## Determination of the pressure at which RbGeIBr2 (P4/mmm) attains a target volume per atom

We searched for the pressure that brought the volume per atom of RbGeIBr2 (P4/mmm) to 34.2 Å³, within 0.4 Å³, using PBE calculations performed with Quantum ESPRESSO 7.5. The grid of settings comprised 0, 2, 4 and 8 GPa only.

The initial setting was 0 GPa, giving 36.9 Å³. The value obtained so far was too high. Since pressure lowers the volume per atom, the next run used 2 GPa, which gave 34.0 Å³. The value was within the tolerance, and the search was complete after two runs. An interpolation of the results indicated that exactly 34.2 Å³ would be obtained at roughly 1.86 GPa.